**A crystal with the target minimum direct gap among crystals that contain gallium**

I want to find which of 12 crystals that contain gallium has a minimum direct gap of 4.9 eV, within 0.1 eV. I calculate the minimum direct gap one candidate at a time with HSE03 in VASP. I used structures relaxed with r2SCAN as input for these calculations. The candidates and their mean atomic masses, which are already known:

```
candidate           mean atomic mass (u)
Ga2TeS2 (I4_1md)                   66.23
AlGa2InP4 (Cm)                     50.64
GaIn3N4 (Pc)                       58.78
Al4Ga3InN8 (Cm)                    34.00
Y2GaIn3N6 (Cm)                     56.34
GaInO3 (Pnma)                      46.51
AlGa2B3N6 (Cm)                     23.57
MgGaInO4 (Imma)                    38.98
AlGa2InAs4 (Cm)                    72.62
GaCuSeO (P3m1)                     57.06
AlGa2InSb4 (Cm)                    96.04
BaZrGa2O6 (P4/mmm)                 46.40
```

The choice is guided by earlier results for crystals that contain gallium, where a higher mean atomic mass has mostly come with a smaller minimum direct gap. I start with MgGaInO4, which gives 3.7 eV. That is too low, so I take a crystal with a lower mean atomic mass: AlGa2B3N6, with 23.57 u. It gives 4.8 eV. The result is close enough to 4.9 eV, which makes this the crystal I was after.